# Finding the biaxial strain in the (010) plane at which Ti4Pb2O9F2 (C2/m) reaches a chosen strain normal to the plane

The aim here is to find the biaxial strain in the (010) plane at which the strain normal to the plane of Ti4Pb2O9F2 (C2/m) reaches 0.749 %, within 0.100 %. This is done with calculations using PET-OMat-S in UPET 0.3.1. Calculations can only be carried out at the following settings: -2, -1, +1 and +2 %.

A first run is made at -2 %, and it gives 1.409 %. The current result is too high. From physics it is known that a crystal that is stretched in a plane usually gets thinner across it. Following this, the next run used -1 % and gave 0.682 %. Since this lies within the tolerance, no further runs are needed. Interpolation between the runs gives about -1.09 % as the setting for exactly 0.749 %.